The question for this entry: which of 14 films that contain magnesium has an ionisation energy of 4.932 eV, within 0.070 eV? We calculate the ionisation energy with LDA in GPAW 26.7.0, one candidate at a time. Keep in mind that the geometries were taken from an r2SCAN relaxation done beforehand. From earlier calculations we already know the band gap of every candidate. Here they are:

| candidate | crystal structure | film | band gap (eV) |
|---|---|---|---|
| MgScGa(110) | half-Heusler | 9.0 Å | 0.15 |
| MgGeO2(001) | Pnma | 5.0 Å | 2.90 |
| Mg3HgSe2S2(11-20) | P3m1 | 10.4 Å | 1.67 |
| MgPbTeSe(11-20) | R3m | 6.4 Å | 0.69 |
| MgCd2Te2Se(11-20) | P3m1 | 4.5 Å | 2.18 |
| MgBe2As2(11-20) | P-3m1 | 7.5 Å | 1.12 |
| Mg5ZnO6(010) | Cmmm | 6.3 Å | 2.32 |
| MgO(11-20) | wurtzite | 13.2 Å | 3.09 |
| MgS(001) | rock salt | 10.4 Å | 2.73 |
| MgSiO3(001) | C2/c | 7.4 Å | 3.13 |
| Mg2SeS(100) | Pmmn | 3.8 Å | 1.82 |
| MgPbS2(010) | Pmmn | 17.1 Å | 1.32 |
| MgZn2CdS4(010) | Cm | 9.8 Å | 2.25 |
| MgC2(001) | I4/mmm | 11.2 Å | 2.17 |

Earlier results for films that contain magnesium show that those with a larger band gap mostly have a higher ionisation energy. We use this to guide the choice among the candidates.

We begin with MgZn2CdS4(010) and obtain 6.411 eV. The result is above the target. We move to a smaller band gap and pick MgPbTeSe(11-20) (0.69 eV), which gives 4.903 eV. That meets the target of 4.932 eV within the tolerance, and the search stops here.